**The band gap of crystals of four elements: looking for a match**

Here, 10 crystals of four elements are candidates for a band gap of 6.271 eV, with a tolerance of 0.200 eV. Their band gaps are calculated singly with HSE06, run in VASP 6.6.1, until one fits. All structures entered the calculations already relaxed, the relaxation having been done with PBE.

For each candidate, the mean atomic mass is available in advance, as shown here.

\begin{tabular}{lr}
\hline
candidate & mean atomic mass (u) \\
\hline
In2CuAgS4 (I-4) & 66.2 \\
LaGdPt2Bi2 (P-4m2) & 184.0 \\
LaAgTeO (P3m1) & 97.6 \\
TiSnPb2O6 (Pmm2) & 67.7 \\
YGa3B4O12 (R32) & 26.7 \\
Sn8Te3Se3S2 (Pmm2) & 102.1 \\
RbKZn2F6 (Fm-3m) & 36.9 \\
K2Au2I3F3 (Fmm2) & 91.0 \\
NaLi2Cu3Cl6 (P31m) & 36.7 \\
Sr2ZrTiO6 (I4/m) & 41.0 \\
\hline
\end{tabular}

In crystals of four elements, as earlier calculations show, a higher mean atomic mass mostly coincides with a smaller band gap. The search takes this tendency as its guide.

The search starts with RbKZn2F6, which gives 6.053 eV. With the value below the target, NaLi2Cu3Cl6 is chosen for its lower mean atomic mass of 36.7 u. Its result is 3.110 eV. Contrary to expectation, NaLi2Cu3Cl6 lies further from the target. The mean atomic mass alone does not decide the outcome, and the search goes on. Since the value is too low, the next candidate should have a lower mean atomic mass. YGa3B4O12, with 26.7 u, gives 6.342 eV. With this value close to 6.271 eV, the search has found its crystal after three runs.